Change in volume per atom of HfTa2NbN4 (Cmmm) as a function of pressure

The question addressed here is at which pressure the change in volume per atom of HfTa2NbN4 (Cmmm) comes to -1.85 %, allowing a deviation of 0.07 %. Calculations with PBE, run in VASP 6.6.1, are used to answer it. Runs can be carried out at 1.5, 3, 4.5 and 6 GPa and at no other settings.

The search begins at 4.5 GPa, where the result is -1.41 %. The value is above the target. Since one run alone does not tell in which direction to go, a second one follows at 1.5 GPa, giving -0.48 %. From a straight line through the previous two points, the target should lie at about 5.9 GPa. The run at 6 GPa, the closest setting available, returns -1.86 %. With this the search was complete, since the result is within the tolerance.